Target: an in-plane stress of -0.18 GPa ± 0.03 GPa for K2TaCl6 (Fm-3m). Parameter varied: biaxial strain in the (110) plane. Method: PBEsol, GPAW. The protocol allows calculations at -1, -0.5, +0.5 and +1 % and at no intermediate or further settings.

Starting at +1 %, the calculation yields 0.32 GPa. The current result is too high. It is known that more stretching needs more tensile stress, so the search moves to +0.5 %, where the value is 0.17 GPa. A straight line through the last two runs reaches the target at about -0.67 %. The nearest available setting is -0.5 %, which gives -0.17 GPa. The value is within the tolerance, which ends the search after three runs.